Using LAMMPS with Tersoff, I searched for the biaxial strain in the (110) plane at which the strain normal to the plane of SiGe2 (I-4m2) comes to 1.086 %, within 0.200 %. For this check, the available settings are -2, -1, +1 and +2 %, so the answer has to come from one of those.

The first calculation, at -2 %, gives 1.557 %. A crystal that is stretched in a plane usually gets thinner across it. Given that the value is too high, -1 % is the sensible next setting, and it gives 0.767 %. Between -2 % and -1 % there is no other setting, and the target of 1.086 % sits between their results. Neither is within the tolerance. The nearer one is -1 %, giving 0.767 %. Drawing a straight line between the two gives about -1.4 % for the target.